Our goal here: a mean nearest-neighbour distance of 2.092 Å for MoB (I4_1/amd), within 0.001 Å, by choosing the right pressure. All runs are done with r2SCAN in VASP. Calculations are limited to this set: 0, 2, 4 and 6 GPa.

We start at 4 GPa and get 2.083 Å. A value that is too low has to be corrected, and because pressure usually brings the atoms closer together, the correction means going to 0 GPa. That run gives 2.091 Å. The result lies within the tolerance, which completes the search.